This search looks for the biaxial strain in the (001) plane that brings the in-plane stress of NiSiGe (half-Heusler) to -1.90 GPa, within 0.40 GPa, using PET-MAD-S 1.6 in UPET. Calculations are available at -2, -1, +1 and +2 % and at no other settings.

Starting at +2 %: 3.74 GPa.
Next run: -1 %, chosen because the value is too high and more stretching needs more tensile stress. It gives -2.11 GPa.
Close enough to -1.90 GPa, and the search stops here.